Tuning the maximum zone-centre phonon frequency without LO shift of YNbSN2 (P-6m2) by adjusting the strain along [0001] under uniaxial stress

The target is a maximum zone-centre phonon frequency without LO shift of 687.28 cm⁻¹ for YNbSN2 (P-6m2), to within 0.60 cm⁻¹. Runs with MACE-MPA-0 in MACE at different values of the strain along [0001] under uniaxial stress are used to locate it. The available settings for this search are -0.5, 0, +0.5 and +1 %, so the answer has to be taken from these alone.

At 0 %, the starting point, the result is 683.52 cm⁻¹.

The value is below the target. Since one run alone does not indicate the direction, we try +0.5 %, which gives 680.11 cm⁻¹.

Drawing a straight line through the two most recent points gives roughly -0.55 % for the target. The closest setting we can use is -0.5 %, and it yields 687.37 cm⁻¹.

This lies within the tolerance, which completes the search.